### Finding the pressure that gives ZrSiSe4 (P-4m2) a desired density

At which pressure does the density of ZrSiSe4 (P-4m2) come to 5.28 g/cm³, within 0.02 g/cm³? We settle this by calculations with PET-OMat-S in UPET. Calculations are available only at the following settings: 0, 1, 2 and 4 GPa.

At 4 GPa, the first run gives 5.44 g/cm³. The value so far is too high. Since pressure raises the density, the next setting to try is 1 GPa, which gives 5.21 g/cm³. A linear estimate from the last two points puts the target near 1.9 GPa, so we run at 2 GPa, the closest setting, and obtain 5.29 g/cm³. That is close enough to the target of 5.28 g/cm³, and the search stops.